Calculations with MACE-MPA-0 in MACE 0.3.16, done one candidate at a time, were used to find which of 12 crystals of space group P3m1 has a longitudinal speed of sound of 4.38 km/s, within 0.10 km/s. Earlier calculations give the following mean nearest-neighbour distances for the candidates:

\begin{tabular}{lr}
\hline
candidate & mean nearest-neighbour distance (Å) \\
\hline
Mg8TeSe3S4 & 2.53 \\
CoNiIrSi6 & 2.34 \\
AlIn2SbAs2 & 2.61 \\
TiWC & 2.11 \\
TaNbN & 2.17 \\
AlCuAg & 2.62 \\
Zn6TeSe2S3 & 2.41 \\
Mg4Si3SnN8 & 1.85 \\
ZnBeCdSe3 & 2.40 \\
TaMo7N8 & 2.18 \\
NbVN & 2.06 \\
V3Co2NiSi3 & 2.33 \\
\hline
\end{tabular}

In crystals of space group P3m1, the mean nearest-neighbour distance and longitudinal speed of sound have mostly moved in opposite directions in earlier results: a larger mean nearest-neighbour distance, a lower longitudinal speed of sound. That is used to pick the next candidate.

First candidate: NbVN, with a longitudinal speed of sound of 6.40 km/s.

Above target, so the next candidate has a larger mean nearest-neighbour distance: Zn6TeSe2S3 at 2.41 Å. It gives 4.39 km/s.

That is close enough to 4.38 km/s to be within the tolerance, so this crystal is the one sought.